**Adjustment of biaxial strain in the (11-20) plane for a prescribed density of IrRu3 (P-3m1)**

Calculations with PET-OMat-S in UPET were used to determine the biaxial strain in the (11-20) plane at which the density of IrRu3 (P-3m1) reaches 14.348 g/cm³, within 0.040 g/cm³. No settings other than -2, -1, 0, +1 and +2 % were considered in the calculations.

The search is started at +1 %, where 14.530 g/cm³ is obtained.

The next run used +2 %, which gave 14.325 g/cm³. This setting was chosen on the side indicated by physics, since stretching a crystal usually lowers its density and the preceding value was too high.

This value lies within the tolerance, so the search was concluded after two runs.

Interpolation between the runs places the exact value of 14.348 g/cm³ at about +1.89 %.